Finding the biaxial strain in the (001) plane that gives TiSn2Pb3O9 (Pm) a chosen band gap

The biaxial strain in the (001) plane is varied until the band gap of TiSn2Pb3O9 (Pm), calculated with PBEsol in GPAW, lies within 0.006 eV of 1.729 eV. The choice is limited to -0.8, 0, +0.8 and +1.6 %, since runs are possible only there.

A first run at 0 % yields 1.713 eV. Too low, but a single run gives no direction. A second run at +0.8 % gives 1.673 eV. Reversing direction, a run at -0.8 % gives 1.729 eV. The search therefore ends, since the result is within the tolerance.